# Searching over the biaxial strain in the (001) plane for a target volume per atom in ZnS (zinc blende)

Here the aim is to adjust the biaxial strain in the (001) plane until the volume per atom of ZnS (zinc blende) comes within 0.02 Å³ of 19.97 Å³. Each run is a calculation with Stillinger-Weber in LAMMPS 22 Jul 2025. The available settings are limited to -0.8, 0, +0.8 and +1.6 %, and the answer must be sought among these.

The first run, at +0.8 %, gives 19.87 Å³.

The value so far is too low. We know that stretching a crystal usually gives it more volume, so the next setting to try is +1.6 %. It gives 19.98 Å³.

With this result the target is met within the tolerance. In total the search required two runs.